**Finding the strain along [001] under uniaxial stress at which Fe3Co5 (Pmm2) reaches a target volume per atom**

For Fe3Co5 (Pmm2), the strain along [001] under uniaxial stress giving a volume per atom of 11.54 Å³ within 0.01 Å³ is located with MACE-MPA-0 calculations in MACE. The accessible settings are limited to -1.5, -0.75, 0, +0.75 and +1.5 %.

A first run at 0 % gives 11.52 Å³. +1.5 % is chosen next because the value is too low and stretching a crystal usually gives it more volume. It gives 11.59 Å³.

A straight line through the last two runs reaches the target at about +0.43 %. The nearest available setting, +0.75 %, gives 11.55 Å³. This meets the target within tolerance, which ends the search.